Among 9 crystals that contain carbon, we look for one whose density of states near the Fermi level comes to 0.152 states/eV per atom, allowing 0.009 states/eV per atom. The density of states near the Fermi level is obtained with PBE+D3 in VASP 6.6.1, candidate by candidate. Before these calculations, all structures were relaxed with PBEsol. The table below lists the mean atomic mass of each candidate, which is already known.

| candidate | structure | mean atomic mass (u) |
|---|---|---|
| GePb2C | Pmn2_1 | 125 |
| CaCO | I4mm | 23 |
| Si2Ge3C | P3m1 | 48 |
| LiC6 | P6/mmm | 11 |
| Si5GeC4 | Cm | 26 |
| Si2Sn3C3 | Pm | 56 |
| Na6SeC | Pmmm | 29 |
| Si5Ge2C3 | R3m | 32 |
| Si2Ge3C3 | Pm | 39 |

Among crystals that contain carbon, a higher mean atomic mass has mostly gone together with a lower density of states near the Fermi level in earlier results, and the search makes use of this.

1. We begin with CaCO, which gives 0.465 states/eV per atom.
2. This is too high, so a crystal with a higher mean atomic mass comes next: GePb2C, with 125 u. It gives 0.150 states/eV per atom.

Since this falls within the tolerance, the search is complete and this crystal is the answer.